## Tuning the in-plane stress of InAlSb2 (R3m) by varying the biaxial strain in the (0001) plane

At what biaxial strain in the (0001) plane does the in-plane stress of InAlSb2 (R3m) reach -2.3 GPa, to within 0.2 GPa? We answer this with calculations using r2SCAN in VASP. Calculations can only be run at the following settings: -2, -1, +1 and +2 %.

At +2 %, the first calculation gives 2.0 GPa. Our value is too high. It is known that more stretching needs more tensile stress, so the search continues with -1 %. This gives -1.1 GPa.

A straight line through the last two runs reaches the target at about -2.2 %. The nearest available setting is -2 %, which gives -2.3 GPa. As this falls within the tolerance, we stop the search, having made three runs in total.